The goal is the biaxial strain in the (10-10) plane at which Ge (P6_3/mmc) has a density of 5.219 g/cm³, to within 0.010 g/cm³. Runs use PBEsol in GPAW 26.7.0. The calculations can be run at 0, +0.75, +1.5 and +2.25 % and at no other settings.

Starting at 0 %, the result is 5.245 g/cm³. Stretching a crystal usually lowers its density. With the value so far too high, the search continues at +0.75 %, which yields 5.187 g/cm³. Between 0 % and +0.75 % there is no further setting, and the target 5.219 g/cm³ lies between their results. Neither is within the tolerance. The closest result is 5.245 g/cm³, from 0 %. Interpolating linearly, the target would be met at about +0.34 %.